## Selection of a crystal by estimated Vickers hardness from crystals of four elements

The aim is to find which of 15 crystals of four elements has an estimated Vickers hardness of 5.9 GPa, within 0.1 GPa. The estimated Vickers hardness is calculated with MACE-MPA-0 in MACE 0.3.16, one candidate at a time. Each candidate's bulk modulus, as obtained in earlier calculations, is given in the table.

```
candidate           bulk modulus (GPa)
GaIn5Sb3As3 (Cm)                  45.1
AlGa3SbAs3 (Cm)                   58.9
GaIn3As3P (Amm2)                  58.2
AlGaB2As4 (P-42m)                 79.2
Al3GaIn2P6 (P31m)                 83.8
Al5GaP3N3 (P3m1)                 116.7
AlGaBP3 (Imm2)                    87.5
Al2Ga6As7N (P3m1)                 73.2
AlGaInAs3 (Imm2)                  62.1
Al2Ga3As3N2 (R3m)                 84.6
AlGa2Sb2As (P3m1)                 53.4
Si5GeSn2C2 (Cm)                   85.7
Al3GaIn4P8 (P3m1)                 78.3
Al5SbAs2P2 (I-4m2)                80.7
GaIn3SbAs3 (Pmm2)                 49.5
```

Among crystals of four elements, a higher bulk modulus has mostly gone with a higher estimated Vickers hardness in earlier results. The search uses this as a guide. The first candidate is AlGa2Sb2As, with an estimated Vickers hardness of 4.0 GPa. To raise the result, AlGaB2As4 is chosen for its higher bulk modulus of 79.2 GPa. It gives 5.9 GPa. The result is within tolerance, and the search ends with this crystal after two runs.